We look for a crystal among 9 crystals of space group P2/m whose transverse speed of sound is 3.487 km/s, to within 0.070 km/s. Each candidate is calculated separately with r2SCAN, using the unnamed code.

The table below lists the mean nearest-neighbour distance of each candidate, known from earlier calculations.

| candidate | mean nearest-neighbour distance (Å) |
|---|---|
| NaScZn4P4 | 2.45 |
| TiMo3 | 2.67 |
| Sc5InN6 | 2.24 |
| FeRuS4 | 2.25 |
| Mg3HgO4 | 2.15 |
| FeRuSe4 | 2.40 |
| FeRuTe4 | 2.58 |
| NaScZn4As4 | 2.55 |
| ZrHf3O8 | 2.09 |

Earlier results for crystals of space group P2/m show that those with a larger mean nearest-neighbour distance mostly have a lower transverse speed of sound. This guides the choice of the next candidate.

For TiMo3, the first candidate, the transverse speed of sound is 3.125 km/s. Too low. The next candidate should have a smaller mean nearest-neighbour distance, so we take FeRuTe4, whose mean nearest-neighbour distance is 2.58 Å. Result: 3.038 km/s. The result for FeRuTe4 moved away from the target, against the rule of thumb. So the mean nearest-neighbour distance is not all that counts. We continue the search. Since we are below the target, we move to a smaller mean nearest-neighbour distance. FeRuSe4, at 2.40 Å, gives 3.551 km/s. That meets the target of 3.487 km/s, so the search stops with this crystal.